**The maximum zone-centre phonon frequency without LO shift across crystals that contain hafnium and the search for a chosen value**

Among 12 crystals that contain hafnium, the search is for a crystal with a maximum zone-centre phonon frequency without LO shift of 816.65 cm⁻¹, within 7.00 cm⁻¹, and the candidates are taken one by one and calculated with SevenNet-0 using SevenNet. Each candidate's mean atomic mass is available beforehand and is given in the following table.

| candidate | structure | mean atomic mass (u) |
|---|---|---|
| Hf6TaC7 | R-3m | 95 |
| Hf2Ti2TaN5 | R3m | 70 |
| HfRuSn2O6 | C2/m | 61 |
| ZrHf2CN2 | C2 | 81 |
| HfNb2Pb3O9 | Cmmm | 75 |
| ZrHf3O8 | P-4m2 | 63 |
| ZrHfCd2O6 | P4/mmm | 59 |
| HfCuN2 | P3m1 | 68 |
| Ba2HfTaO6 | Fm-3m | 73 |
| Hf4CN2 | I4/mmm | 108 |
| SrHfAl2O6 | Imm2 | 42 |
| SrHf2PbO6 | P4mm | 75 |

Earlier results for crystals that contain hafnium show that those with a higher mean atomic mass mostly have a lower maximum zone-centre phonon frequency without LO shift, and this trend guides the choice of candidates.

1. The first candidate is Hf2Ti2TaN5, and its maximum zone-centre phonon frequency without LO shift is calculated to be 560.24 cm⁻¹.
2. With the value too low, the next choice is ZrHfCd2O6, which has a lower mean atomic mass of 59 u and gives 818.42 cm⁻¹.

It follows that this is the crystal being looked for, found after two runs.